Which share of I replaced by Br gives CuI (zinc blende) a lattice parameter a of 5.659 Å, within 0.020 Å? This is found by calculation, with PET-MAD-S 1.6 in UPET. Calculations are limited to 0, 25, 50, 75 and 100 %.

The search begins at 75 %, which gives 5.745 Å.

Too high. The direction is not yet known, so a second run is made at 100 %. It gives 5.648 Å.

This is close enough: 5.648 Å at 100 %. Two runs were needed.